Target: an effective hole mass of 1.331 mₑ, within 0.050 mₑ. Candidates: 10 crystals of two elements. Each is calculated in turn with LDA in Elk. The calculations used structures relaxed earlier with PBE. For each candidate, the minimum direct gap was calculated earlier. The table below collects these values.

| candidate | minimum direct gap (eV) |
|---|---|
| RbBr (rock salt) | 3.79 |
| CuCl (zinc blende) | 0.37 |
| Li2S (antifluorite) | 4.02 |
| KBr (rock salt) | 3.91 |
| PbTe (rock salt) | 0.74 |
| PbS (rock salt) | 0.35 |
| PbSe (rock salt) | 0.32 |
| Li2O (antifluorite) | 5.19 |
| CuI (zinc blende) | 0.88 |
| SnC7 (P-43m) | 1.45 |

The choice of candidates relies on earlier results for crystals of two elements. There, the effective hole mass mostly rises with the minimum direct gap. Those with a larger minimum direct gap mostly have a larger effective hole mass. First, CuI is tried. Its effective hole mass is 0.364 mₑ. Too low. The next pick is KBr, whose minimum direct gap is larger, at 3.91 eV. It gives 1.324 mₑ. Its value meets the target of 1.331 mₑ within the tolerance. The search stops with this crystal.